### Tuning the mean nearest-neighbour distance of BaO (NiAs type) through the biaxial strain in the (0001) plane

The target for BaO (NiAs type) is a mean nearest-neighbour distance of 2.776 Å, within 0.001 Å. The setting to find is the biaxial strain in the (0001) plane, and MACE-MPA-0 calculations in MACE 0.3.16 are used for it. Keep in mind that runs are restricted to -1, -0.5, 0, +0.5 and +1 %.

At 0 %, the result is 2.789 Å. We are too high at the moment. Since stretching a crystal usually moves its atoms apart, -1 % is the sensible next step. It comes out at 2.775 Å. That matches 2.776 Å within the tolerance, so no more runs are needed. An interpolation between the runs suggests that 2.776 Å is hit exactly at about -0.929 %.